Tuning the uniaxial stress of ZnS (P6_3mc) through the strain along [11-20] under uniaxial stress

The strain along [11-20] under uniaxial stress is varied until the uniaxial stress of ZnS (P6_3mc) lies within 0.200 GPa of 0.736 GPa. The uniaxial stress is obtained with PET-MAD-S 1.6 in UPET. Only the settings -2, -1, +1 and +2 % are available for calculation.

Starting at +2 %, the result is 1.753 GPa. The search has so far given a value that is too high. We used the fact that more stretching needs more tensile stress to choose the next setting. That setting is −1 %. The result is −1.000 GPa. The last two runs, joined by a straight line, point to about +0.9 %. The closest available setting, +1 %, gives 0.864 GPa. This result matches the target of 0.736 GPa within the tolerance. The search ends here, after three runs.